For CuIr (WC type), the biaxial strain in the (0001) plane is sought that gives a density of states near the Fermi level of 1.26 states/eV per atom to within 0.01 states/eV per atom. Each setting is evaluated with PBEsol in VASP. Runs can be carried out at 0, +0.75, +1.5 and +2.25 %, and at no other settings.

A first calculation is made at 0 % and gives 1.17 states/eV per atom.
Because the opening run at the extreme end of the range already produced a value below the target, the search could move in one direction only. At +1.5 % the result was 1.26 states/eV per atom.
Since the target of 1.26 states/eV per atom is met within the tolerance, the search stops here.